Runs in the unnamed plane-wave code with LDA are used to find the biaxial strain in its plane at which the film height of Al2GaInTeSe3 (single layer) comes to 5.127 Å, to within 0.007 Å. Calculations are limited to -2, -1, 0, +1 and +2 %.

At 0 %, the first calculation gives 5.107 Å. The value is below the target. With only one run the direction is unclear, so -2 % is tried next, giving 5.180 Å. Drawing a straight line through the last two results puts the target near -0.5 %. At -1 %, the nearest available, the value is 5.144 Å. The results for -1 % and 0 % lie on either side of 5.127 Å. These are adjacent settings, so there is nothing left to try, and neither is within the tolerance. Of the two, -1 % comes closer with 5.144 Å. Interpolating linearly gives about -0.5 % for the target.

Summary of every run, earliest first.

```
strain (%)  height (Å)
0                5.107
-2               5.180
-1               5.144
```